Calculations with PBEsol in VASP 6.6.1 are used to determine the pressure at which the linear thermal expansion coefficient at 300 K of TiAl3 (I4/mmm) equals 9.5 ×10⁻⁶/K, within 0.1 ×10⁻⁶/K. Calculations can be carried out at the following settings only: 0, 1.5, 3 and 6 GPa.

First, the calculation is carried out at 0 GPa. The result is 10.5 ×10⁻⁶/K. The first run was made at the extreme setting, and the value obtained is too high. Only settings on one side remain, so 1.5 GPa is taken next. It gives 10.0 ×10⁻⁶/K.

A straight-line estimate from the last two runs gives approximately 3.0 GPa. The nearest possible setting, 3 GPa, is taken, and a value of 9.5 ×10⁻⁶/K results. The target of 9.5 ×10⁻⁶/K is thus met within the tolerance, and the search is complete after three runs.